Using PBE+D2 in ABINIT, candidates from 9 crystals that contain aluminium are calculated one after another to find a minimum direct gap of 0.9 eV, within 0.1 eV. All calculations start from structures previously relaxed with PBEsol.

The table below lists the mean atomic mass, already known, for each candidate.

| candidate | structure | mean atomic mass (u) |
|---|---|---|
| GaAlSb2 | R3m | 85 |
| AlGa2N3 | P6_3mc | 35 |
| AlBP2 | R3m | 25 |
| GaAlAs2 | R3m | 62 |
| AlBN2 | R3m | 16 |
| AlGaO3 | Cm | 29 |
| AlBAs2 | R3m | 47 |
| ScAl2N3 | P3m1 | 23 |
| AlN | wurtzite | 20 |

Among crystals that contain aluminium, a higher mean atomic mass has mostly gone with a smaller minimum direct gap in earlier results. The choice of candidates follows this trend. First in line is AlBP2, whose minimum direct gap is 1.5 eV. With the result too high, AlGa2N3 is chosen for its higher mean atomic mass of 35 u. It yields 2.6 eV. Contrary to expectation, the value for AlGa2N3 is further from the target, showing that the mean atomic mass is not the only factor. The search continues from here. With the result too high, GaAlAs2 is chosen for its higher mean atomic mass of 62 u. It yields 0.9 eV. With this result, the crystal sought has been found.